We look for a crystal with a band gap of 4.21 eV, allowing 0.20 eV, among 12 crystals that contain oxygen. One candidate at a time is calculated with mBJ in VASP. Before these calculations, the structures had been relaxed with another method, PBE. The table below lists each candidate with its mean atomic mass, which is known in advance.

| candidate | structure | mean atomic mass (u) |
|---|---|---|
| GeSnO4 | P2_1/c | 43 |
| K3CO3F | R-3c | 25 |
| RbHg2BO3F2 | R32 | 65 |
| Mg3ZnO4 | C2/m | 25 |
| SrCu2O2 | I4_1/amd | 49 |
| ZrTiO4 | Pmn2_1 | 34 |
| Y2ScTaO7 | Cmmm | 47 |
| SiGe3O8 | Pmm2 | 31 |
| TaSbO5 | Amm2 | 55 |
| Ba2TiSnO6 | Fm-3m | 54 |
| Si3SnO8 | P-4 | 28 |
| ZnBeO2 | P3m1 | 27 |

Within crystals that contain oxygen, the band gap has mostly been smaller where the mean atomic mass is higher, according to earlier results. This rule, limited to crystals that contain oxygen, steers the choice of candidates.

1. For RbHg2BO3F2, the first candidate, the calculated band gap is 3.02 eV.
2. The value is too low. A lower mean atomic mass should help, so Ba2TiSnO6 (54 u) is next. Its result is 3.13 eV.
3. That is too low, so the next candidate has a lower mean atomic mass: Y2ScTaO7, with 47 u. It gives 4.15 eV.

The search ends with this crystal, after three runs.